## Required biaxial strain in the (0001) plane for a given volume per atom of BN (P6_3/mmc)

Goal: find the biaxial strain in the (0001) plane that brings the volume per atom of BN (P6_3/mmc) to 9.126 Å³ within 0.010 Å³, using rev-vdW-DF2 calculations in VASP. The settings open to me are -0.5, 0, +0.5 and +1 %. Nothing in between can be run.

The first run, at 0 %, gives 8.931 Å³. Status: the value is too low. From physics, stretching a crystal usually gives it more volume. I therefore ran +0.5 % next, which returned 9.028 Å³. A linear estimate from the last two points puts the target near +1.01 %. I ran the closest setting, +1 %, and got 9.126 Å³. The result is within tolerance of the target, so no further runs are needed. Total: three runs.

All runs from the steps above appear below in chronological order.

| strain (%) | volume per atom (Å³) |
|---|---|
| 0 | 8.931 |
| 0.5 | 9.028 |
| 1 | 9.126 |